Suppose we need the band gap of YIn2BiO6 (P-3m1) to be 1.407 eV, to within 0.020 eV. At which biaxial strain in the (0001) plane does that happen? Calculations with PBEsol in VASP 6.6.1 can tell us. For this question, the allowed settings are 0, +1.5, +3 and +4.5 %. A run at any other setting is not possible.

Starting at +3 %, the result is 1.532 eV.

Too high so far. One run is not enough to tell the direction, so the next calculation is at +1.5 %, giving 1.396 eV.

That is within the tolerance of the target, so the search is finished.